# Search over share of Cd replaced by Be for a target shear modulus in CdTe (zinc blende)

The question here is at which share of Cd replaced by Be the shear modulus of CdTe (zinc blende) reaches 27.83 GPa, within 1.00 GPa. We answer it with calculations using PBEsol in VASP. Keep in mind that runs exist for 0, 25, 75 and 100 % only.

A first calculation at 0 % yields 13.89 GPa. With the first run at the edge of the range and its value too low, there is just one direction left. We continue with 25 % and obtain 17.79 GPa.

A straight line through the two latest points meets the target at roughly 89 %, so the next run is at the nearest available setting, 100 %. It yields 40.69 GPa. A straight line through the last two runs reaches the target at about 58 %. The nearest setting available is 75 %, which gives 28.12 GPa. This is within tolerance: 28.12 GPa at 75 %. The search took four runs.